## PbSnS2 (single layer): adjusting biaxial strain in its plane to reach a given minimum direct gap

At what biaxial strain in its plane does the minimum direct gap of PbSnS2 (single layer) reach 1.42 eV, within 0.01 eV? We answer this with PBEsol calculations in FLEUR. The crystal structures had been relaxed beforehand with PBE. Only -0.75, 0, +0.75 and +1.5 % can be used as settings for the runs.

At 0 % the result is 1.44 eV.

That is too high, and one run does not show which way to go, so we tried -0.75 % next, which gives 1.42 eV. That falls within the tolerance, which ends the search after two runs.